# A crystal with the wanted ionisation energy among films with (100) faces

I search 14 films with (100) faces for an ionisation energy of 8.1 eV, within 0.1 eV. Each candidate gets its own PBE calculation in VASP. These values use structures that I first relax with r2SCAN.

Here is the band gap for each candidate, as known from earlier calculations.

```
candidate       crystal structure             film  band gap (eV)
Sr2TaGaO6(100)               I4/m           11.1 Å          3.259
AlGa4As5(100)                Imm2            8.1 Å          1.075
In3SbAsP(100)                Imm2           10.9 Å          0.488
Si2Ge3Sn(100)               I-4m2  8.1 Å, H-capped          0.844
AlIn2As3(100)               I-4m2           10.5 Å          0.813
SiSn(100)                    Imm2  8.4 Å, H-capped          1.120
Sc2GaN3(100)               Cmc2_1           16.1 Å          1.043
Al2GaAs3(100)                Imm2           12.1 Å          1.033
MgHg2Te3(100)               I-4m2            9.2 Å          1.013
PbSbS2Br(100)                C2/m           13.7 Å          1.017
SnPb2Se3(100)                Immm            4.3 Å          1.382
GeO2(100)                    Pbcn            4.3 Å          2.258
MgSb2O6(100)             P4_2/mnm            4.7 Å          1.896
GaAlN2(100)                 P-4m2           14.1 Å          2.094
```

For films with (100) faces, earlier results show the band gap and the ionisation energy mostly rising together. I use this to pick the next candidate.

1. I start with Al2GaAs3(100), which gives 5.2 eV.
2. That is too low, so I take a crystal with a larger band gap next: GeO2(100), whose band gap is 2.258 eV. It gives 8.1 eV.

This meets the target 8.1 eV within the tolerance, and the search ends with this crystal.